Crystals of space group P4mm that contain oxygen: search by band gap

Which of 9 crystals of space group P4mm that contain oxygen has a band gap of 1.74 eV, within 0.06 eV? We calculate the band gap one candidate at a time with revTPSS in VASP 6.6.1. A relaxation with PBEsol provides the crystal structures for these calculations.

Below, each candidate comes with its known mean atomic mass.

| candidate | mean atomic mass (u) |
|---|---|
| Li4ZrTiSi2O10 | 21 |
| TiSnPb2O6 | 68 |
| Ca2ZrTiO6 | 32 |
| CaZr3Pb2O9 | 58 |
| SrTiSnPbO6 | 56 |
| PbTiO3 | 61 |
| BaSrTiSnO6 | 49 |
| CoBiO3 | 63 |
| ZrTiPb2O6 | 65 |

For crystals of space group P4mm that contain oxygen, earlier results link a higher mean atomic mass to a smaller band gap in most cases, and we pick candidates accordingly. The first candidate is Ca2ZrTiO6, and its band gap comes out as 3.19 eV. This is too high, so we move to a crystal with a higher mean atomic mass: CaZr3Pb2O9, with 58 u. It gives 2.59 eV. Too high, so we pick TiSnPb2O6, with a higher mean atomic mass of 68 u, and get 1.75 eV. So this crystal is the one we look for, found after three runs.